For Rh5B4 (P6_3/mmc), we need the pressure at which its mean nearest-neighbour distance comes to 2.087 Å within 0.002 Å. We find it with PBEsol runs in VASP. The available settings are 0, 5, 10, 15 and 20 GPa, and runs are limited to these.

We start at 0 GPa and obtain 2.119 Å. It is known that pressure usually brings the atoms closer together. As the current value is too high, the search moves to 10 GPa and obtains 2.098 Å. Linearly, the last two runs point to about 15.2 GPa. Running at 15 GPa, the nearest available, yields 2.088 Å. The target of 2.087 Å is thus met within the tolerance after three runs.